Aim: among 10 crystals of space group I-42m, find one with an effective hole mass of 2.272 mₑ, within 0.040 mₑ. Candidates are calculated one by one with r2SCAN in the unnamed plane-wave code. The table lists the minimum direct gap for each candidate, taken from earlier calculations.

| candidate | minimum direct gap (eV) |
|---|---|
| CdAg2SiSe4 | 0.864 |
| LaAl2BiO6 | 3.145 |
| SrZrAl2O6 | 3.275 |
| CdAg2SiS4 | 1.558 |
| Be3CdO4 | 3.755 |
| Al4GeSb2Se | 1.105 |
| Zn2AlCuS4 | 2.196 |
| GaCu2BS4 | 1.024 |
| BaNa2SiTe4 | 1.387 |
| BeAl2SiP4 | 1.629 |

Earlier results for crystals of space group I-42m show that those with a larger minimum direct gap mostly have a larger effective hole mass. This guides the choice here, though the rule is drawn from crystals of space group I-42m only.

For Al4GeSb2Se, the first candidate, the effective hole mass is 0.238 mₑ.

That is too low, so next comes a crystal with a larger minimum direct gap: Be3CdO4, at 3.755 eV. It gives 2.295 mₑ.

Having found the crystal that meets the target, the search stops after two runs.